## Determination of the strain along [11-20] under uniaxial stress that yields a target Drude plasma energy in PdTe2 (CdI2 type)

The question addressed here is at which strain along [11-20] under uniaxial stress the Drude plasma energy of PdTe2 (CdI2 type) reaches 5.77 eV, within 0.01 eV. It is answered by PBEsol calculations in the unnamed plane-wave code. The set of settings at which runs are possible is limited to -4.5, -3, -1.5 and 0 %.

At -4.5 %, the first calculation yields 5.88 eV. The search began at an extreme of the available settings. The value obtained there was too high, which leaves only settings on one side. Of these, -1.5 % is taken next and gives 5.80 eV.

A straight line through the last two runs reaches the target at about -0.4 %. The nearest available setting, 0 %, gives 5.77 eV. This value meets the target of 5.77 eV within the tolerance, and no further run is needed.

For reference, the runs described above are tabulated below in the sequence in which they were carried out.

```
strain (%)	Drude plasma energy (eV)
-4.5	5.88
-1.5	5.80
0	5.77
```